**Which of the films that contain arsenic has the ionisation energy we are after?**

The search is for one of 9 films that contain arsenic with an ionisation energy of 5.687 eV, give or take 0.030 eV. Each candidate is calculated in turn with r2SCAN in VASP 6.6.1. For the geometry, an earlier relaxation with PBEsol was used. We can start from earlier results, which give the following values of band gap for the candidates.

| candidate | crystal structure | film | band gap (eV) |
|---|---|---|---|
| Al3As2P(100) | I-4m2 | 7.9 Å | 1.46 |
| CaAlAs(11-20) | P3m1 | 9.9 Å | 0.38 |
| Ga2AsP(010) | Cm | 5.9 Å | 1.18 |
| Al2AsP(010) | Pmc2_1 | 6.8 Å | 1.68 |
| Ga2AsN(11-20) | R3m | 3.6 Å | 2.41 |
| Al5AsP2N2(11-20) | R3m | 5.4 Å | 0.85 |
| GaIn4Sb3As2(11-20) | R3m | 6.7 Å | 0.42 |
| In5As2P3(100) | I-4m2 | 8.4 Å | 1.42 |
| InBAsP(11-20) | P3m1 | 5.6 Å | 0.17 |

Previous results give us a rule of thumb for films that contain arsenic. When their band gap is larger, their ionisation energy is mostly higher too, and this guides the choice. The first candidate is GaIn4Sb3As2(11-20), with an ionisation energy of 4.892 eV. Since the value falls short, we look for a larger band gap and choose In5As2P3(100), with 1.42 eV. Its result is 5.297 eV. On a straight line through the last two results, the target falls at a band gap of about 2.38 eV. So we try Ga2AsN(11-20), the closest one left at 2.41 eV, and get 5.701 eV. This is the crystal we were looking for.